Finding the shear strain between [0001] and [1-100] that gives GaN (wurtzite) a set band gap

Task: find the shear strain between [0001] and [1-100] at which the band gap of GaN (wurtzite) reaches 1.98 eV within 0.01 eV, using LDA calculations in GPAW. Only the settings 0, +1.5, +3 and +4.5 % are available for runs.

A first run at 0 % yields 2.01 eV.

Since the first run, at an end setting, already gave a value that is too high, only one side is left. Next: +1.5 %, giving 1.98 eV. The result is close enough to 1.98 eV, so the search is complete after two runs.